Volume per atom of W7Mo (C2/m) as a function of biaxial strain in the (001) plane

Calculations with PBE in VASP 6.6.1 are used to find the biaxial strain in the (001) plane at which W7Mo (C2/m) has a volume per atom of 16.18 Å³, within 0.02 Å³. No settings other than 0, +0.5, +1 and +1.5 % can be used for runs.

A value of 16.12 Å³ results from the initial run at 0 %.

Because stretching a crystal usually gives it more volume, and the value so far is too low, the search was moved to +1 %. A value of 16.31 Å³ was found.

From a straight line through the two most recent results, the target is expected near +0.32 %. At +0.5 %, the closest available setting, 16.22 Å³ is obtained.

16.18 Å³ is bracketed by the results for 0 % and +0.5 %, two neighbouring settings, but neither result is within the tolerance, so no setting is found. The nearest result, 16.22 Å³, was obtained for +0.5 %. Interpolation along a straight line between the two gives about +0.30 %.